**Tuning the basal-plane lattice thermal conductivity at 300 K of Be4Te3Se (P-4m2) by pressure**

We seek the pressure for which the basal-plane lattice thermal conductivity at 300 K of Be4Te3Se (P-4m2) equals 51.8 W/(m K) within 0.8 W/(m K). The calculations are done with PET-OMAD-S using UPET. Runs were possible only at the settings 0, 2, 4 and 6 GPa.

At 4 GPa, the calculation yields 63.6 W/(m K). The value exceeds the target. A second run at 0 GPa is needed to find the direction. It yields 51.4 W/(m K). The result falls within the tolerance. In total, the search took two runs. The exact target of 51.8 W/(m K) would lie at roughly 0.13 GPa, by interpolation between the runs.